**Selecting a crystal from crystals that contain beryllium by its minimum direct gap**

The target is a minimum direct gap of 1.61 eV, within 0.06 eV, and the candidates are 11 crystals that contain beryllium. Calculations with PBEsol in VASP are run for one candidate after another. The table below lists the formation energy of each candidate, taken from earlier calculations.

```
candidate          formation energy (eV/atom)
ZnBeSe2 (R3m)                           -0.69
ZnBeCdSe3 (P3m1)                        -0.60
ZnBe2CdO4 (Pm)                          -1.89
Zn3BeS4 (P-43m)                         -0.87
Be3Cd4Te6Se (Cm)                        -0.36
BeCd4Te5 (R3m)                          -0.32
BeCd3S4 (I-42m)                         -0.71
Be3HgSe2S2 (Pmm2)                       -0.69
LiBeAs (P4/nmm)                         -0.49
BeAg2SnS4 (I-42m)                       -0.42
ZnBeSe2 (Pmn2_1)                        -0.71
```

Previous results for crystals that contain beryllium point to a common trend, in which candidates with a higher formation energy mostly have a smaller minimum direct gap. This trend is used to pick the next candidate.

The search begins with BeAg2SnS4, which gives 0.27 eV.

To bring the value up, the next candidate should have a lower formation energy. The choice is Zn3BeS4, at -0.87 eV/atom, which gives 2.77 eV.

To bring the value down, the next candidate should have a higher formation energy. The choice is LiBeAs, at -0.49 eV/atom, which gives 1.27 eV.

From the last two points, a straight line predicts a formation energy of roughly -0.58 eV/atom. The nearest remaining crystal is ZnBeCdSe3, with -0.60 eV/atom. It yields 1.07 eV.

With ZnBeCdSe3, the result moved away from the target instead of toward it. The formation energy is a useful guide but not a complete one, and the search continues. Because the value is too low, the search turns to BeCd3S4, which has a lower formation energy (-0.71 eV/atom). The calculation gives 1.64 eV.

This value matches 1.61 eV within the tolerance, so this crystal is the one that was looked for.